At which strain along [100] under uniaxial stress does the product of resistivity and mean free path of Sn (I4_1/amd) reach 8.326 ×10⁻¹⁶ Ω m², within 0.010 ×10⁻¹⁶ Ω m²? Calculations with PBEsol in GPAW answer this question. Only the following settings are available for the runs: -3.6, -2.4, -1.2 and 0 %.

Starting at 0 %, the calculation yields 8.348 ×10⁻¹⁶ Ω m². Because the opening run already used the outermost setting and came out too high, the search could move in one direction only. The next run used −2.4 %, with the result 8.244 ×10⁻¹⁶ Ω m². With the target bracketed by −2.4 % and 0 %, the run at −1.2 % follows, giving 8.295 ×10⁻¹⁶ Ω m². The search ends without a match. Between −1.2 % and 0 %, which are neighbours among the available settings, the target of 8.326 ×10⁻¹⁶ Ω m² is bracketed, yet both results miss the tolerance. The nearer one belongs to 0 % (8.348 ×10⁻¹⁶ Ω m²), and linear interpolation puts the target at about −0.5 %.

The table below gives every run in the order of execution.

| strain (%) | resistivity × mean free path (×10⁻¹⁶ Ω m²) |
|---|---|
| 0 | 8.348 |
| −2.4 | 8.244 |
| −1.2 | 8.295 |